### Searching over the share of Mo replaced by Au for a target density in Mo (bcc)

Our question concerns Mo (bcc): for which share of Mo replaced by Au is its density equal to 19.22 g/cm³, within a tolerance of 0.40 g/cm³? We answer it by calculation, using LAMMPS with EAM. Only the settings 0, 33.3, 50, 83.3 and 100 % are available for the calculations.

To begin with, we try 83.3 %, and the result is 17.31 g/cm³. We are below the target, and from one result we cannot yet tell the direction. We therefore calculate at 50 % as well, with the result 14.62 g/cm³. The change went the wrong way. A run on the other side, at 100 %, yields 18.95 g/cm³. This lies within the tolerance, and we stop the search at this point.